Using r2SCAN in the unnamed plane-wave code, we calculate the effective electron mass of 11 crystals of three elements one at a time until one reaches 0.664 mₑ, within 0.030 mₑ. The geometries were taken from an earlier relaxation with PBE, a method different from the one used here. We begin from the minimum direct gaps obtained in earlier calculations, shown for each candidate in the table that follows.

| candidate | structure | minimum direct gap (eV) |
|---|---|---|
| HfSe2O6 | P2_1/c | 4.7 |
| Zr3HfO8 | C222 | 4.6 |
| CaGe2O5 | P-1 | 3.0 |
| InAuS3 | C2/c | 0.8 |
| CuAg3Br4 | R-3m | 0.5 |
| Cs5LiS6 | Amm2 | 1.7 |
| Si7Ge8Sn | Cm | 0.7 |
| K5LiS6 | Amm2 | 2.0 |
| KInF4 | I-4m2 | 4.7 |
| GaIn5P6 | Cm | 1.0 |
| Si2PbN4 | Cc | 1.3 |

To decide which candidate to try, we rely on earlier results for crystals of three elements, in which those with a larger minimum direct gap mostly also have a larger effective electron mass.

The first candidate is KInF4, whose effective electron mass comes out at 0.755 mₑ.

The result is too high, so we pick Zr3HfO8, which has a smaller minimum direct gap of 4.6 eV. Its calculation gives 0.667 mₑ.

This is the crystal we were looking for, so the search ends here after two runs.